My goal was a mean nearest-neighbour distance of 2.4210 Å for SiGe3 (P-6m2), within 0.0010 Å, by adjusting the strain along [0001] under uniaxial stress. I did the calculations in GPAW 26.7.0 at the PBEsol level. Runs are possible only at -2, -1, 0, +1 and +2 %.

I started at 0 % and got 2.4156 Å. The value so far was too low. Since stretching a crystal usually moves its atoms apart, I knew which side to go to, and the next run at +2 % gave 2.4270 Å.

A linear estimate from the two latest runs gives about +0.9 %. The nearest available setting is +1 %, and there the result was 2.4211 Å. This meets the target of 2.4210 Å within the tolerance, and I ended the search after three runs.